# Selection by minimum optical phonon frequency within a set of crystals of two elements

The goal is to find, among 8 crystals of two elements, a crystal with a minimum optical phonon frequency of 29 cm⁻¹. A deviation of 7 cm⁻¹ is accepted. The minimum optical phonon frequency of each candidate is computed separately with vdW-DF-cx in SIESTA.

Below, the candidates are listed with their known mean atomic mass.

| candidate | mean atomic mass (u) |
|---|---|
| InSe (P6_3/mmc) | 96.90 |
| BP (wurtzite) | 20.89 |
| InS (P6_3/mmc) | 73.44 |
| InTe (P6_3/mmc) | 121.21 |
| ZrO2 (fluorite) | 41.07 |
| Al4Ni3 (C2/m) | 40.57 |
| ZrTa2 (cubic Laves) | 151.04 |
| Ag2O (Pn-3m) | 77.25 |

Earlier results for crystals of two elements show that those with a higher mean atomic mass mostly have a lower minimum optical phonon frequency. This trend guides the choice of candidates. The first candidate is Al4Ni3. Its minimum optical phonon frequency comes out as 123 cm⁻¹. Too high, so we move to a higher mean atomic mass. The candidate is InS, at 73.44 u. The calculation yields 28 cm⁻¹. The tolerance is met by this crystal. The search took two runs in total.